Among 8 crystals of space group P2/c, we seek a band gap of 0.40 eV, within 0.10 eV. Each trial is one PBEsol calculation in Quantum ESPRESSO. The geometries come from an earlier relaxation with another method, PBE. The candidates, with their known mean atomic mass:

```
candidate  mean atomic mass (u)
PtWO4                     73.82
ScTaO4                    48.32
NiWO4                     51.09
SrMgZnN2                  41.06
CaMgZnN2                  31.56
ZnSeO4                    34.72
MgZnPbN2                  64.98
ScNbO4                    33.64
```

Guide: in earlier results for crystals of space group P2/c, the band gap is mostly smaller where the mean atomic mass is higher. Calculating ScNbO4 first yields a band gap of 3.49 eV. Too high, so the next pick has a higher mean atomic mass: MgZnPbN2, 64.98 u, giving 0.00 eV. Since the value is too low, NiWO4 follows, its mean atomic mass being lower at 51.09 u. It yields 0.33 eV. The search ends here: this crystal is the one sought, after three runs.